**Finding the pressure that gives Cd2HgSeS2 (P3m1) the wanted change in volume per atom**

The task is to find the pressure at which the change in volume per atom of Cd2HgSeS2 (P3m1) reaches −1.91 %, within 0.10 %. We answer this with SevenNet-0+D3(BJ) calculations in SevenNet. The settings we are able to run are 0.5, 1, 1.5 and 2 GPa, and no others.

Our starting point is 0.5 GPa, with a result of −0.95 %. The first run used the setting at one end of the range, and its result was already too high. That leaves only the settings on one side, so the next run uses 1 GPa, which gives −1.85 %. This is within the tolerance of the target, so the search stops here.